The question is which share of Sb replaced by As brings the density of GaSb (zinc blende) to 5.054 g/cm³ within 0.020 g/cm³. It is answered by runs with PBE in GPAW 26.7.0. The available settings are limited to 0, 25, 50, 75 and 100 %.

At 50 %, the first calculation gives 5.183 g/cm³.

The result lies above the target. The direction is not yet known from a single run. A second run at 25 % gives 5.253 g/cm³.

By a straight line through the last two results, the target lies at about 96 %. The nearest setting available is 100 %. There the result is 5.003 g/cm³.

A linear estimate from the last two runs puts the target at about 85 %. The closest setting on offer is 75 %. It gives 5.099 g/cm³.

No setting meets the target. The target 5.054 g/cm³ falls between the results for 75 % and 100 %, which are neighbours. Both miss the tolerance. The nearer one is 75 %, at 5.099 g/cm³. Linear interpolation gives about 87 %.